I looked for the strain along [1-100] under uniaxial stress at which Zn4HgS5 (R3m) has a uniaxial stress of -0.554 GPa, allowing 0.080 GPa either way, and used PBEsol in VASP for every run. The available settings are -1, -0.5, +0.5 and +1 %. No runs are possible between or beyond these values.

The first run, at +1 %, gave 0.785 GPa.

The value so far is too high. Since more stretching needs more tensile stress, I moved to -0.5 %, which gave -0.391 GPa.

That moved toward the target without reaching it. I continued to -1 % and got -0.777 GPa.

No setting met the tolerance. The target of -0.554 GPa lies between the results for -1 % and -0.5 %, which are neighbouring settings, but neither result is close enough. The closer of the two is -0.5 %, at -0.391 GPa. A straight line between the two results reaches the target at about -0.71 %.